### The minimum direct gap of WO3 (P4/ncc) as a function of the strain along [110] under uniaxial stress

A search was made for the strain along [110] under uniaxial stress at which the minimum direct gap of WO3 (P4/ncc) equals 2.4 eV to within 0.1 eV, using DSH as implemented in the unnamed code. Before the calculations, the structures were relaxed with r2SCAN. Only the settings -3, -1.5, 0, +1.5 and +3 % can be examined, as the runs are restricted to these values.

A first run at 0 % produces 3.0 eV.
The value is too high, but the direction of the required change is not yet known. A calculation at +1.5 % gives 2.7 eV.
A linear estimate based on the two most recent runs places the target near +3.0 %, so the next calculation is made at +3 %, the closest available setting. It yields 2.3 eV.
That result falls within the tolerance, which brought the search to an end.